I looked for the biaxial strain in the (001) plane that brings the volume per atom of TiSiO4 (C2) to 20.163 Å³, within 0.050 Å³, using rigid-ion Morse in LAMMPS and trying one setting after another. Bear in mind that the calculations can be set up at -1, 0, +1 and +2 % and at no other settings.

To begin with I tried 0 %, which gave 20.011 Å³. Since the value was too low and stretching a crystal usually gives it more volume, the sensible next step was +2 %. It gave 20.503 Å³. Drawing a straight line through the last two results puts the target at roughly +0.6 %. The closest setting I could use was +1 %, and there the result was 20.255 Å³. The search ended without a match. The target of 20.163 Å³ lies between the results for the neighbouring settings 0 % and +1 %, but neither comes within the tolerance. +1 % is the closer one, giving 20.255 Å³. Interpolating linearly between the two, the target would be reached at about +0.6 %.